Among 9 crystals that contain europium, I looked for one with a maximum atomic spin moment of 6.42 μB, give or take 0.01 μB. Each candidate was calculated separately with PBEsol in VASP 6.6.1. For each candidate, the mean nearest-neighbour distance is already available from earlier calculations:

| candidate | mean nearest-neighbour distance (Å) |
|---|---|
| SrEuTl4 (P-6m2) | 3.1267 |
| EuVSO2 (P4/mmm) | 2.1633 |
| EuF2 (fluorite) | 2.4901 |
| Eu2Al3In (R-3m) | 3.0163 |
| EuHfCl2O2 (P4mm) | 2.4098 |
| EuZrSO2 (P4/mmm) | 2.3224 |
| EuZnSn (Immm) | 2.8196 |
| SrEuVO4 (I4mm) | 2.0680 |
| LaEuVPO8 (I-4m2) | 1.7600 |

The earlier results for crystals that contain europium point to a trend: a larger mean nearest-neighbour distance mostly goes along with a larger maximum atomic spin moment. That's what guides the choice here.

The first candidate is EuZrSO2, and its maximum atomic spin moment comes out at 6.62 μB. Too high. Moving to a smaller mean nearest-neighbour distance, the next candidate is LaEuVPO8 (1.7600 Å), which gives 6.03 μB. A straight-line fit to the last two points suggests a mean nearest-neighbour distance of about 2.1318 Å. That makes EuVSO2 (2.1633 Å) the best remaining pick, and it comes out at 6.46 μB. A straight line through the last two results puts the target at a mean nearest-neighbour distance of about 2.1258 Å. Of the candidates left, SrEuVO4 is closest (2.0680 Å), and it gives 6.42 μB. This one meets the target of 6.42 μB, so the search ends here after four runs.